## Searching films with (110) faces that contain arsenic for a target ionisation energy

Which of 13 films with (110) faces that contain arsenic has an ionisation energy of 4.921 eV, within 0.040 eV? This is found by calculations with PBE in VASP 6.6.1, one candidate at a time. For each candidate, mean nearest-neighbour distance has already been calculated. The results are given in the table.

```
candidate,crystal structure,film,mean nearest-neighbour distance (Å)
In3As2P(110),–,"13 Å, P at the surface",2.622
Al5As3P2(110),–,"10 Å, P at the surface",2.412
Ga2AsP(110),Pmc2_1,10.3 Å,2.376
ScAsO4(110),I4_1/amd,4.8 Å,1.791
RuOsAs4(110),P2/m,5.3 Å,2.431
Ga5Sb3As2(110),–,"11 Å, As at the surface",2.591
AlBAs2(110),C2/m,3.5 Å,2.015
BAs(110),zinc blende,20.4 Å,2.069
In5Sb2As3(110),–,"11 Å, Sb at the surface",2.682
In3SbAs2(110),–,"13 Å, Sb at the surface",2.682
B3AsP2(110),–,"10 Å, As at the surface",1.944
In3AsP2(110),–,"13 Å, As at the surface",2.570
GaAs(110),zinc blende,10.2 Å,2.474
```

Earlier results are available for films with (110) faces that contain arsenic. They show that those with a larger mean nearest-neighbour distance mostly have a lower ionisation energy, and the candidates are chosen accordingly.

1. The first candidate is BAs(110). Its ionisation energy comes out as 5.064 eV.
2. The result is too high. A larger mean nearest-neighbour distance is therefore sought. Al5As3P2(110) is chosen (2.412 Å), and it gives 5.413 eV.
3. The result for Al5As3P2(110) does not follow the rule of thumb. It is further from the target. More than the mean nearest-neighbour distance must matter. The search continues. Because the last value is too high, the next candidate should have a larger mean nearest-neighbour distance. Ga5Sb3As2(110), at 2.591 Å, is chosen and yields 4.621 eV.
4. A linear estimate points to a mean nearest-neighbour distance of about 2.523 Å. Among the remaining crystals, In3AsP2(110) is closest (2.570 Å). For it, 4.953 eV is found.

The crystal sought has therefore been found.